To identify which of 11 crystals that contain aluminium reaches a lattice thermal conductivity at 300 K of 27 W/(m K) within 2 W/(m K), the lattice thermal conductivity at 300 K is calculated candidate by candidate with PBEsol as implemented in VASP. The following table lists the candidates together with their transverse speed of sound, taken from earlier calculations.

| candidate | structure | transverse speed of sound (km/s) |
|---|---|---|
| Al4Sb2AsP | I-42m | 3.02 |
| AlIn4Sb5 | R3m | 2.00 |
| AlGa2N3 | P-3m1 | 5.15 |
| ScAlP2 | P3m1 | 2.47 |
| ScAl2GaN4 | P-42m | 4.38 |
| AlGa2InAs4 | I-42m | 2.72 |
| Al2GaP2N | I-4m2 | 4.16 |
| CsAlC2O6 | R-3 | 3.02 |
| Al3BN4 | P-43m | 6.62 |
| Al4SbAs3 | I-42m | 3.06 |
| Al3AsPN | Imm2 | 3.92 |

The choice of candidates was guided by earlier results for crystals that contain aluminium, according to which those with a higher transverse speed of sound mostly show a higher lattice thermal conductivity at 300 K.

The search is begun with AlIn4Sb5, giving 9 W/(m K).

This result is too low, so a crystal with a higher transverse speed of sound is taken next: AlGa2InAs4, with a transverse speed of sound of 2.72 km/s. It gives 18 W/(m K).

Linear estimation based on the previous two results points to a transverse speed of sound of about 3.44 km/s. Accordingly, Al4SbAs3, with 3.06 km/s, is calculated next, giving 37 W/(m K).

The value is too high, and Al4Sb2AsP, having a lower transverse speed of sound of 3.02 km/s, is therefore examined. It gives 28 W/(m K).

This crystal meets the target within the tolerance and is thus the one being looked for.